Out of 10 films with (10-10) faces, which one has an ionisation energy of 5.54 eV, to within 0.07 eV? I calculated the candidates one by one with HSE06@PBE in GPAW. The atomic positions and cell shapes were taken from a prior PBE relaxation.

Here is the band gap for each candidate, taken from earlier calculations:

| candidate | crystal structure | film | band gap (eV) |
|---|---|---|---|
| CdTe(10-10) | wurtzite | 4.0 Å | 2.360 |
| GaP(10-10) | wurtzite | 6.7 Å | 2.301 |
| MgCdSe2(10-10) | P6_3mc | 7.5 Å | 2.237 |
| HgTe(10-10) | P3_221 | 15.1 Å | 1.381 |
| ZnO(10-10) | wurtzite | 8.5 Å | 2.642 |
| Na2LiF3(10-10) | P-3m1 | 8.2 Å | 7.253 |
| GaIn5P6(10-10) | P31m | 12.5 Å | 1.800 |
| Li3Al2GaO6(10-10) | P31m | 13.9 Å | 3.469 |
| Mg3Te2S(10-10) | – | 12 Å, S at the surface | 3.101 |
| CaLiAs(10-10) | P-62m | 6.2 Å | 1.061 |

In films with (10-10) faces, the band gap and ionisation energy have tended to move together in earlier results: a larger band gap mostly means a higher ionisation energy. That guides the search.

1. I started with GaP(10-10), whose ionisation energy comes out as 5.78 eV.
2. Too high, so the next choice is GaIn5P6(10-10), whose band gap is smaller at 1.800 eV. The result is 5.60 eV.

So this is the one, and the search ends after two runs.